At what biaxial strain in the (100) plane does the density of InAlN2 (Cm) reach 5.446 g/cm³, to within 0.020 g/cm³? This is answered with a series of r2SCAN calculations in VASP 6.6.1. Runs are possible at -1.2, 0, +1.2 and +2.4 % and at no other setting.

The first run, at −1.2 %, gives 5.586 g/cm³. Because stretching a crystal usually lowers its density and the current value is too high, the workflow selects +1.2 % as the next setting. It returns 5.410 g/cm³.

With the target bracketed by −1.2 % and +1.2 %, the search continues at 0 %. The result is 5.496 g/cm³. Between 0 % and +1.2 %, which are neighbours among the available settings, the result passes through 5.446 g/cm³ without either run landing within the tolerance. The closest result is 5.410 g/cm³, from +1.2 %. Interpolating linearly gives an estimate of about +0.7 %.